The question here is what strain along [001] under uniaxial stress brings the density of Si4GeSnN8 (Pm) to 4.213 g/cm³, within 0.006 g/cm³. Runs with PBEsol in VASP 6.6.1 are used to find it. The data set contains runs for -3, -1.5, 0, +1.5 and +3 %, and for no other settings.

The search starts at 0 %, where the result is 4.245 g/cm³.

Because stretching a crystal usually lowers its density, a value that is too high tells us which side to search next. The next setting is +3 %, with a result of 4.187 g/cm³.

A linear estimate from the last two runs gives about +1.7 %. The next run is therefore at +1.5 %, the nearest available setting, and the result is 4.215 g/cm³.

This meets the target of 4.213 g/cm³ within the tolerance. The search took three runs in total.

The runs described above are summarised in the table below, in the order in which they were performed.

\begin{tabular}{lr}
\hline
strain (\%) & density (g/cm³) \\
\hline
0 & 4.245 \\
3 & 4.187 \\
1.5 & 4.215 \\
\hline
\end{tabular}